The goal is a strain normal to the plane of 1.455 % for BaSrZr2O6 (Pmm2), give or take 0.100 %. The question is what biaxial strain in the (001) plane gets there. We use MACE-MPA-0 calculations in MACE to find out. Runs were possible at a fixed set of settings only. These were -1.5, -0.75, +0.75 and +1.5 %.

At +0.75 %, the calculation gives -0.480 %.

It is known that a crystal that is stretched in a plane usually gets thinner across it. With the value too low, the search turns to -1.5 %. The result there is 1.405 %. That meets the target of 1.455 %, so the search is over.